We searched for the share of S replaced by Se that brought the Poisson's ratio of Cu2HgSiS4 (I-42m) to 0.3308, to within 0.0004, using PET-MAD-S 1.6 calculations in UPET. Only a fixed set of settings was available for the simulations: 0, 25, 50, 75 and 100 %.

Starting at 50 %, the calculation returned 0.3253. The first value was too low. Without knowing which way to move, we ran a second calculation at 100 %, which gave 0.3233. The change was in the wrong direction, so 25 % was tried next and gave 0.3309. That was close enough to 0.3308, and the search ended after three runs. Interpolated from the runs, the setting for exactly 0.3308 came out at about 25.4 %.